What pressure brings the band gap of SnF4 (C2/c) to 6.787 eV? We accept anything within 0.005 eV and find it with HISS calculations in the unnamed code. We took the structures as relaxed with HSE06+D3 and did not relax them again. The list of possible settings is short: 0, 1, 2, 3 and 4 GPa. Nothing outside that list can be run.

The first run is at 0 GPa, and it gives 6.677 eV. Since the first run sat at one end of the range and its value was already too low, there is only one direction left to go. So we move to 2 GPa, which gives 6.727 eV. If we draw a straight line through the last two points, it hits the target near 4.4 GPa. So we run at 4 GPa, the closest available setting, and get 6.785 eV. Close enough, so no further runs are needed.